Calculations with HSE06 in VASP are used to determine the biaxial strain in the (10-10) plane at which Al4C3 (R-3m) attains a minimum direct gap of 2.86 eV, to within 0.01 eV. The geometries on which these values rest were obtained earlier by relaxation with r2SCAN. Runs are possible at no settings other than -3, -2, -1 and 0 %, so the question can be answered only to within the spacing of this set.

At 0 %, the starting point, the result is 2.93 eV. The search began at an end of the available settings, where the result proved too high. With every remaining option on the opposite side, the natural next step was -1 %, and it produced 2.86 eV. That is close enough to 2.86 eV, so no further run is needed.